The question for this part of the work was at what thickness of a film with (010) faces the band gap of Ag2S (Cmcm) comes to 3.416 eV, within 0.050 eV. We answered it with HSE06@PBE calculations in GPAW. Before these calculations, the crystal structures had been relaxed with r2SCAN. The calculations could only be carried out at 3.5, 6.9, 10.4 and 13.9 Å, so the answer has to be read from these settings.

A first run at 13.9 Å yielded 2.442 eV. Since the first result was too low and had come from a setting at the edge of the range, every remaining candidate lay on a single side of it. The search moved to 6.9 Å, and this run gave 2.985 eV. The last step went in the right direction but not far enough, so we continued further to 3.5 Å, which gave 3.398 eV. That is close enough to the target of 3.416 eV, and no further runs were needed.